## Searching among crystals that contain lead for a given elastic constant C12

We search 11 crystals that contain lead for an elastic constant C12 of 61.1 GPa, within 4.0 GPa, calculating one candidate at a time with PET-MAD-S 1.6 in UPET 0.3.1. The following table gives the volume per atom of every candidate, as found in earlier calculations.

| candidate | structure | volume per atom (Å³) |
|---|---|---|
| ZnPb2Se3 | P-3m1 | 25.55 |
| MgPb2SeS2 | P3m1 | 24.57 |
| Pt5PbSb | P4/mmm | 18.37 |
| Pt4Pb7Sb | R3 | 25.54 |
| Cu2HgPbTe4 | I-42m | 31.39 |
| LiBe2GePb | P4/nmm | 16.79 |
| Cs2SnPbCl6 | Fm-3m | 35.49 |
| Be2PbP2 | P-3m1 | 17.10 |
| Mg2PbP2 | P-4m2 | 22.19 |
| Si4GePbN8 | R3m | 9.64 |
| Si3Pb3N8 | R3 | 12.95 |

To decide which candidate to try, we rely on earlier results for crystals that contain lead, in which those with a larger volume per atom mostly have a lower elastic constant C12.

Cu2HgPbTe4 is calculated first, and its elastic constant C12 is 38.1 GPa. The result is too low, so we pick ZnPb2Se3, which has a smaller volume per atom of 25.55 Å³. Its calculation gives 59.3 GPa. The search is thus finished after two runs, since this crystal is the one we set out to find.